Finding the pressure that gives MgCO3 (R-3c) a chosen lattice thermal conductivity at 300 K

We want to know at which pressure the lattice thermal conductivity at 300 K of MgCO3 (R-3c) reaches 20.3 W/(m K), within 0.3 W/(m K). We answer this with PBEsol calculations in VASP 6.6.1. Runs are available at 0, 3, 6 and 9 GPa and at no other settings.

A first calculation at 0 GPa returns 15.8 W/(m K).

With the starting setting at the edge of what is available and its result below the target, the search can only proceed in one direction. It moves to 6 GPa, where the calculation returns 20.4 W/(m K).

This is within the tolerance, so the search is complete.

An interpolation between the runs suggests that the value would be exactly 20.3 W/(m K) at about 5.87 GPa.